Screening sheets that contain tellurium for a chosen electron affinity

The task is to find which of 11 sheets that contain tellurium has an electron affinity of 4.288 eV, within 0.040 eV. The electron affinity is calculated for one candidate at a time, with r2SCAN in GPAW. The crystal structures had been relaxed with PBE+D3(BJ) before these calculations.

The table shows the band gap for each candidate. These values were obtained in earlier calculations.

```
candidate	form	band gap (eV)
Sb2Te2Se	3 layers	0.360
HfTeS	parallel, S over a hollow	0.220
Hf3Te2SeS3	2 layers	0.288
CrSiTe3	single layer	0.796
Bi2Te2Se	turned 180°, Te over Te	0.975
Cr2SiGeTe6	single layer	0.628
WTeS	2 layers	0.551
InTe	2 layers	1.280
GaTe	parallel, Te over Te	1.389
Sb2Te3	2 layers	0.530
Bi2Te2S	2 layers	0.795
```

For sheets that contain tellurium, earlier results link band gap and electron affinity. A higher value of one mostly comes with a lower value of the other. The choice of candidates follows this. Candidate 1 is Sb2Te3, with an electron affinity of 4.163 eV. Too low a value calls for a smaller band gap. The next candidate is Sb2Te2Se, at 0.360 eV. The result is 4.304 eV. The tolerance is met. The search ends after two runs.